The question addressed here is which biaxial strain in the (001) plane gives HfCoIr2Si4 (Pm) a strain normal to the plane of -1.411 %, to within 0.300 %. Runs are carried out with PET-MAD-S 1.6 in UPET. Only the settings -3, -1.5, +1.5 and +3 % are available for these runs.

Starting at +3 % yields -3.134 %.

The value so far is too low. Since a crystal that is stretched in a plane usually gets thinner across it, the next setting lies on the side this indicates, and +1.5 % gives -1.583 %. This falls within tolerance, so the search is complete after two runs.